**Searching crystals of space group P6_3mc for a target minimum direct gap**

The task: find one of 8 crystals of space group P6_3mc whose minimum direct gap is 0.9 eV, within 0.1 eV. We calculate candidates one by one with HSEsol in VASP. We take the structures as relaxed with r2SCAN. Each candidate comes with a known mean atomic mass, listed below.

| candidate | mean atomic mass (u) |
|---|---|
| TiGeO4 | 31 |
| ZnS | 49 |
| HfGeO4 | 53 |
| SiC | 20 |
| Zn3SeS2 | 57 |
| KSnAs | 78 |
| GeSnO4 | 43 |
| GeC | 42 |

We draw on earlier results for crystals of space group P6_3mc. In these, a higher mean atomic mass mostly means a smaller minimum direct gap. That steers the choice. Candidate one is Zn3SeS2. The calculation gives 2.7 eV. Too high. KSnAs has a higher mean atomic mass, 78 u. Its result is 0.8 eV. This is within the tolerance of the target, and the search stops after two runs.